**Finding the pressure that gives HfN (rock salt) a set density**

The task is to set the pressure so that the density of HfN (rock salt) is 13.87 g/cm³, give or take 0.01 g/cm³. We use PBE calculations in VASP 6.6.1. The runs are limited to 0, 1.5, 3 and 4.5 GPa.

The first run is at 0 GPa. It gives 13.71 g/cm³. The value so far is too low. We know that pressure raises the density. So the next run used 1.5 GPa. It gave 13.79 g/cm³.

We draw a straight line through the last two results. It meets the target at about 3.0 GPa. So we run at 3 GPa, the closest available setting, and get 13.86 g/cm³. This is within the tolerance of the target, so the search ends.